**Density across crystals that contain silicon and the search for a target value**

Using LDA in SIESTA, the density of 12 crystals that contain silicon is calculated one at a time until one comes to 4.791 g/cm³, within 0.200 g/cm³.

The table below gives the known mean atomic mass of each candidate.

<table>
<tr><th>candidate</th><th>mean atomic mass (u)</th></tr>
<tr><td>CdSiO3 (R-3)</td><td>37.70</td></tr>
<tr><td>Ti2SiGe (Pmmm)</td><td>49.11</td></tr>
<tr><td>HfNiSi (half-Heusler)</td><td>88.42</td></tr>
<tr><td>Ca2TiSiO6 (Fm-3m)</td><td>25.21</td></tr>
<tr><td>Cu2HgSiS4 (Pmn2_1)</td><td>60.50</td></tr>
<tr><td>ZrTiSi4 (F222)</td><td>41.91</td></tr>
<tr><td>SiP (R-3m)</td><td>29.53</td></tr>
<tr><td>CoPt3Si4 (Pm)</td><td>94.56</td></tr>
<tr><td>Co2RuSi6 (Immm)</td><td>43.05</td></tr>
<tr><td>HfSi2 (Cmcm)</td><td>78.22</td></tr>
<tr><td>Ni2SiGe (Pmn2_1)</td><td>54.53</td></tr>
<tr><td>Si2SnC2 (Cm)</td><td>39.78</td></tr>
</table>

Among crystals that contain silicon, a higher mean atomic mass has mostly gone with a higher density in earlier results. That helped decide which candidate to try.

First came Ni2SiGe. Its density came out at 7.411 g/cm³. Too high, so the search moved to a lower mean atomic mass. The next candidate, SiP with 29.53 u, gave 2.530 g/cm³. A linear estimate from the last two results points to a mean atomic mass of about 41.11 u. I took ZrTiSi4, the nearest of those left with 41.91 u, and got 4.701 g/cm³. Since that is close enough to 4.791 g/cm³, this crystal is the one the search was meant to find, and the search ends after three runs.